Wanted is the pressure at which the effective electron mass of H4C5 (P2_1/c) comes to 2.707 mₑ, give or take 0.040 mₑ. The answer comes from calculations with r2SCAN+D3(BJ) in the unnamed plane-wave code. Results can be obtained at 0, 0.5, 1 and 1.5 GPa only.

The first run, at 0 GPa, gives 3.470 mₑ.
The first run used an end setting. Its result is too high. So the remaining candidates all lie on one side. The run at 0.5 GPa comes next. It yields 3.132 mₑ.
The linear estimate from the last two runs is about 1.13 GPa. The next run uses the nearest available setting, 1 GPa, and gives 2.891 mₑ.
A linear estimate from the last two runs puts the target at about 1.38 GPa. The closest setting on offer is 1.5 GPa. It gives 2.717 mₑ.
The result is close enough to the target. No further runs are needed.